The volume per atom of GeO2 (Pbcn) as a function of biaxial strain in the (001) plane: search for the target value

For GeO2 (Pbcn), the biaxial strain in the (001) plane giving a volume per atom of 9.29 Å³ within 0.02 Å³ is located with PBEsol calculations in SIESTA. The settings available for runs are limited to -1.5, -0.75, 0, +0.75 and +1.5 %.

The first run, at +0.75 %, gives 9.48 Å³. It is known that stretching a crystal usually gives it more volume. With the current value too high, -0.75 % was therefore chosen next, and 9.30 Å³ was obtained. This is within the tolerance, and the search ends.